At what pressure does the mean nearest-neighbour distance of TaNbN2 (Pmm2) come to 2.201 Å, within a tolerance of 0.001 Å? This is settled by calculations at the PET-OMat-S level in UPET 0.3.1. Calculations are, however, available only at 0, 5, 10 and 15 GPa, so the answer must be drawn from these settings alone.

Starting at 0 GPa, one obtains 2.230 Å.

10 GPa is the setting taken next. The reasoning is straightforward: the value is at present too high, and pressure usually brings the atoms closer together. At 10 GPa the calculation gives 2.210 Å.

Taking the last two results to lie on a straight line gives an estimate of about 14.5 GPa, and the run is made at the nearest available setting, 15 GPa. It gives 2.201 Å.

The target of 2.201 Å is thereby met to within the tolerance, and the search stops here.